We are looking for a crystal among 11 crystals of space group P-4m2 whose effective electron mass is 0.7 mₑ, give or take 0.1 mₑ. Each candidate is calculated separately with PBEsol in VASP.

From earlier calculations we already know the minimum direct gap of every candidate. The values are collected here:

| candidate | minimum direct gap (eV) |
|---|---|
| Si2SnCO8 | 3.20 |
| Ba2CdSe2F2 | 1.89 |
| Sc3AgAs2Se2 | 1.35 |
| ZrTi2SnO8 | 2.54 |
| SiGeSn2O8 | 2.47 |
| Hf3SnO8 | 2.63 |
| NaHfCuN2 | 0.87 |
| AlAgTe2 | 0.56 |
| MgZnTe2 | 1.53 |
| NaLiHgTe2 | 0.33 |
| RbCaInP2 | 0.95 |

For crystals of space group P-4m2, earlier results suggest that the minimum direct gap and the effective electron mass rise together: a larger minimum direct gap mostly means a larger effective electron mass. The choice of candidate follows this rule.

The first candidate is MgZnTe2, and its effective electron mass comes out as 0.1 mₑ. Since the result is too low, the next candidate should have a larger minimum direct gap. We take Hf3SnO8 (2.63 eV) and get 0.4 mₑ. We are below the target. The next crystal, Si2SnCO8, has a larger minimum direct gap (3.20 eV) and gives 0.8 mₑ. This crystal meets the target of 0.7 mₑ within the tolerance, so we stop after three runs.